A search through crystals that contain tellurium for a wanted band gap

This part of the report searches 16 crystals that contain tellurium for one with a band gap of 0.507 eV, within 0.090 eV, and the band gap of each candidate is calculated in turn with LDA in ABINIT 10.8.3. Before these calculations, the structures of the crystals had been relaxed with a different method, PBEsol. Since the mean atomic mass is already available for every candidate, it is given in the following table.

```
candidate,mean atomic mass (u)
BeCdTeSe (P3m1),82.0
AgSbTe2 (R-3m),121.2
BaTeO4 (F-43m),54.8
AgInTe2 (R-3m),119.5
ScCuTeS (Pmm2),67.0
AgBiTe2 (R-3m),143.0
WTeO6 (P4/mmm),50.9
ZnCdTeSe (P3m1),96.1
CdTe (wurtzite),120.0
MgTe (wurtzite),76.0
YTlTeS (C2/m),113.2
RbInTe2 (I4/mcm),113.9
YTlTe2 (R-3m),137.1
Hg4Te3Se (P-4m2),158.0
ZnTe (wurtzite),96.5
Rb2TeCl6 (Fm-3m),56.8
```

Since earlier results for crystals that contain tellurium show that a higher mean atomic mass generally comes with a smaller band gap, this was used as a guide in the search.

The search begins with Hg4Te3Se, for which the calculation gives 0.000 eV. Since the result is too low, I chose a crystal with a lower mean atomic mass next, namely YTlTe2 (137.1 u), and it gives 0.308 eV. Drawing a straight line through the last two results, the target would be reached at a mean atomic mass of about 123.6 u, so the nearest remaining candidate, AgSbTe2 (121.2 u), was calculated next and gives 0.000 eV. Against the rule of thumb, AgSbTe2 moved the result further from the target, which shows that the mean atomic mass alone does not decide the outcome, and the search goes on. Because the last result is too low, ZnCdTeSe was taken next, as its mean atomic mass of 96.1 u is lower, and the calculation gives 0.523 eV. This meets the target: ZnCdTeSe gives 0.523 eV, after four runs in total.